The question here is which pressure brings the mean nearest-neighbour distance of BiSbTe2O2 (Cmmm) to 2.417 Å, within 0.003 Å. I ran PBE in the unnamed code to find it. The available runs cover 0, 1.5, 3, 4.5 and 6 GPa and nothing in between.

Starting at 0 GPa, I obtain 2.479 Å. With the value too high, I used what is known from physics: pressure usually brings the atoms closer together. That pointed me to 1.5 GPa, and the run gave 2.461 Å.

The linear estimate from the last two points is 5.2 GPa. I take 4.5 GPa as the nearest available setting. It gives 2.430 Å. From a straight line through the last two runs I expect the target near 5.8 GPa, so I go to 6 GPa, the closest available. The result is 2.417 Å. This lies close enough to the target of 2.417 Å, and I stopped after four runs.